## Tuning the mean nearest-neighbour distance of VW2Si6 (C2/m) by share of Si replaced by Ge

Calculations with MACE-MPA-0 in MACE were used to locate the share of Si replaced by Ge at which the mean nearest-neighbour distance of VW2Si6 (C2/m) came to 2.6350 Å, within 0.0060 Å. Only the settings 0, 33.3, 50, 83.3 and 100 % were available for the calculations.

We started at 0 % and obtained 2.5541 Å.

With the first result too low at an end of the available range, all remaining candidates lay on a single side. 50 % was tried next and gave 2.5982 Å.

Since the last change was in the correct direction but too small, we continued to 100 % and obtained 2.6823 Å.

A linear estimate based on the last two runs gave about 72 %, and the next calculation was made at the nearest setting, 83.3 %. It gave 2.6342 Å.

This met the target of 2.6350 Å within the tolerance, completing the search after four runs.